## Target minimum direct gap for AlGa3O6 (Cm): search over biaxial strain in the (100) plane

For AlGa3O6 (Cm), the biaxial strain in the (100) plane giving a minimum direct gap of 4.832 eV within 0.005 eV is located by calculations with GLLB-SC in GPAW. All structures were relaxed with PBE before these calculations. Runs can be performed at -0.5, 0, +0.5 and +1 %, and at no other setting.

Run 1 is made at +1 % and gives 4.731 eV. The first run used the extreme setting at one end of the available range, and its value was already too low. Only settings on one side of it could therefore raise the value, and the next run used +0.5 %, which gave 4.766 eV. Linear estimation from the last two runs places the target near −0.44 %. The closest available setting, −0.5 %, gives 4.833 eV. The result agrees with the target of 4.832 eV within the tolerance, so no further runs were made.